Locating a crystal with a chosen electron affinity among films with (110) faces

Our target is an electron affinity of 3.939 eV, within 0.200 eV, among 9 films with (110) faces. Candidates are calculated one at a time with PBEsol in GPAW 26.7.0. The following table collects the band gap for each candidate, as obtained in earlier calculations.

\begin{tabular}{lrrr}
\hline
candidate & crystal structure & film & band gap (eV) \\
\hline
TiO2(110) & rutile & 6.5 Å & 2.40 \\
KCl(110) & rock salt & 13.3 Å & 4.47 \\
InSb(110) & – & 9 Å, Sb at the surface & 0.70 \\
CuInS2(110) & I-42d & 3.9 Å & 1.39 \\
CuCl(110) & zinc blende & 3.8 Å & 1.45 \\
SnSiO4(110) & C222\_1 & 15.3 Å & 2.57 \\
Cs3I2Br(110) & P4/mmm & 12.5 Å & 3.64 \\
KF(110) & rock salt & 7.5 Å & 4.79 \\
Cd3Te2S(110) & – & 14 Å, S at the surface & 0.83 \\
\hline
\end{tabular}

We are guided by earlier results for films with (110) faces, in which a larger band gap mostly came with a smaller electron affinity. The first candidate is CuCl(110), with an electron affinity of 3.286 eV. Being below the target, this calls for a candidate with a smaller band gap. Cd3Te2S(110), at 0.83 eV, gives 4.532 eV. Following a straight line through the previous two results, the target lies at a band gap of about 1.13 eV. We therefore take CuInS2(110), whose band gap of 1.39 eV is closest among the rest, and obtain 4.036 eV. That result lies within the tolerance, which makes this crystal the one sought. The search took three runs in total.